The question addressed was at which biaxial strain in its plane the ionisation energy of GaTe (single layer) attains 5.608 eV, within 0.004 eV. It was answered by rSCAN calculations performed with GPAW. All structures had been relaxed previously, using PBEsol. The accessible settings are restricted to -1, 0, +1 and +2 %, and no runs are possible at any other value.

A first calculation was made at −1 %, yielding 5.619 eV. A value above the target was obtained in the first run, which used a setting at one end of the range. The search is therefore continued on the one remaining side, with 0 %. The result is 5.600 eV. The target of 5.608 eV is bracketed by the results for −1 % and 0 %, two neighbouring settings, yet it is not met within the tolerance by either. Of the two, 0 % comes closest, with 5.600 eV. If a straight line is drawn between the results, the target is reached at about −0.4 %.